**Density among crystals of space group P6_3/mmc**

The question: which of 14 crystals of space group P6_3/mmc has a density of 7.2 g/cm³, within 0.3 g/cm³? The density is calculated with r2SCAN in the unnamed plane-wave code, for one candidate at a time.

The known values of mean atomic mass for the candidates are as follows.

```
candidate,mean atomic mass (u)
Bi,209
Ti4AlC3,32
MgH,13
WS2,83
ZnO,41
SiSe3,66
MgO,20
P,31
BeC2,11
Ti3Si,43
CaO,28
GaS,51
In2Sb,117
Mo,96
```

In crystals of space group P6_3/mmc, mean atomic mass and density mostly move together. Those with a higher mean atomic mass tend to have a higher density. We choose with this in mind.

Start with Bi. The calculated density is 11.1 g/cm³.

Too high. The next candidate should have a lower mean atomic mass. We take In2Sb (117 u), which gives 7.1 g/cm³.

The search ends here. This crystal is the one.